One candidate at a time, LDA calculations in VASP 6.6.1 are used to find which of 9 crystals that contain bromine reaches an effective electron mass of 0.289 mₑ, to within 0.030 mₑ. Geometries: relaxed earlier with PBE.

For reference, the band gap of each candidate, known from previous calculations, is tabulated here.

| candidate | structure | band gap (eV) |
|---|---|---|
| Mg4CBr4 | I4/mmm | 0.81 |
| Ba3CaBr8 | Pm-3m | 3.56 |
| KAu2Br3 | Cmcm | 2.33 |
| Cs2SnI3BrCl2 | Cm | 0.59 |
| Cs2LiSbBr6 | Amm2 | 0.50 |
| CsKPdBr4 | Pmmm | 1.18 |
| Cs2SnI3Br3 | Fmm2 | 0.42 |
| Cs2Au2Br3Cl3 | Fmm2 | 0.88 |
| RbAu2Br3 | Cmcm | 1.24 |

Among crystals that contain bromine, earlier results indicate that a larger band gap mostly goes with a larger effective electron mass. The choice of candidates was guided by this.

First run, CsKPdBr4: effective electron mass 0.968 mₑ. Above target, hence a candidate with a smaller band gap: Cs2SnI3Br3 (band gap 0.42 eV) gives 0.308 mₑ. This result meets the target of 0.289 mₑ, so the crystal sought has been found, after two runs.